At which strain along [001] under uniaxial stress does the volume per atom of TiTa3VC5 (I4mm) reach 10.78 Å³, within 0.01 Å³? Calculations with PBE in VASP 6.6.1 should answer this. Calculations can be done at 0, +0.75, +1.5 and +2.25 % and at no other setting.

The search begins at 0 %, with a result of 10.68 Å³. So far the result is too low. We know that stretching a crystal usually gives it more volume. That points to +0.75 %, which gives 10.73 Å³. Drawing a straight line through the last two results gives roughly +1.50 %. The nearest setting we can use is +1.5 %, and it gives 10.79 Å³. Close enough to the target of 10.78 Å³. The search ends after three runs.